Searching over pressure for a target density in LuScSi2O7 (C2)

The aim here is to find the pressure that gives LuScSi2O7 (C2) a density of 5.095 g/cm³, within 0.030 g/cm³. I ran the calculations with vdW-DF-cx in SIESTA 5.4.2. The settings are limited to 0, 2, 4 and 8 GPa, so any run has to use one of them.

My first run was at 4 GPa. It gave 5.016 g/cm³. The value so far is too low. Since pressure raises the density, I moved to 8 GPa, which gave 5.152 g/cm³. This search ended without a match. 4 GPa and 8 GPa are next to each other among the available settings, and their results enclose 5.095 g/cm³, yet both fall outside the tolerance. I record 8 GPa as the closest, with 5.152 g/cm³. Interpolating linearly between them puts the target at about 6.3 GPa.